**Searching over biaxial strain in the (100) plane for a target mean nearest-neighbour distance in Co6Pd (C2/m)**

Using PBEsol in VASP 6.6.1, I searched for the biaxial strain in the (100) plane that brings the mean nearest-neighbour distance of Co6Pd (C2/m) to 2.38 Å, within 0.01 Å. The settings are limited to -3, -2, -1 and 0 %, so any run has to use one of them.

My first run was at 0 %. It gave 2.42 Å.
The current value is too high. Stretching a crystal usually moves its atoms apart, so I chose -2 % as the next setting. It gave 2.40 Å.
The direction was right, but the step was too short, so the next run was at -3 %. It gave 2.38 Å.
Since this lies within the tolerance, no further runs were needed. The search took three runs in total.